## Which biaxial strain in the (110) plane gives Ga4SbAsP2 (I-4) the wanted volume per atom

For Ga4SbAsP2 (I-4), the biaxial strain in the (110) plane is varied until the volume per atom comes within 0.04 Å³ of 22.20 Å³. All runs use PET-MAD-S 1.6+D3(BJ) in UPET. Only -0.8, 0, +0.8 and +1.6 % can be used as settings.

The search starts at 0 %. The result there is 22.43 Å³.

The value so far is too high. It is known that stretching a crystal usually gives it more volume. The next setting is therefore −0.8 %. It gives 22.18 Å³.

This lies close enough to the target of 22.20 Å³. The search stops after two runs.